The task is to find, among 12 crystals that contain tungsten, a crystal with a formation energy of 0.202 eV/atom, give or take 0.030 eV/atom. Calculations with SCAN, carried out in VASP, are made for one candidate after another.

Each candidate's mean atomic mass, known beforehand, appears in the table that follows.

```
candidate	mean atomic mass (u)
W2Mo2Si5Ge3 (Pm)	76.5
ZrWN (P3m1)	96.4
RhW (WC type)	143.4
TiWSi4 (Amm2)	57.3
Ru2WMo (P4/mmm)	120.5
V2W3N5 (P-6m2)	72.3
NiW3 (Cu3Au type)	152.6
TiWSi2 (P-6m2)	72.0
WAs2 (I4/mcm)	111.2
Zr2W3N5 (P-6m2)	80.4
WSi2 (P6_422)	80.0
ZrWSi (P3m1)	101.0
```

For crystals that contain tungsten, earlier results suggest that the mean atomic mass and the formation energy tend to rise together: a higher mean atomic mass mostly comes with a higher formation energy. This guides the choice of candidates. The first candidate is ZrWN, and its formation energy comes out as -0.668 eV/atom. Since the value lies below the target, we turn to a crystal with a higher mean atomic mass, namely NiW3 with 152.6 u, and obtain 0.216 eV/atom. With that, the search is over, since this crystal matches the target within the tolerance after two runs.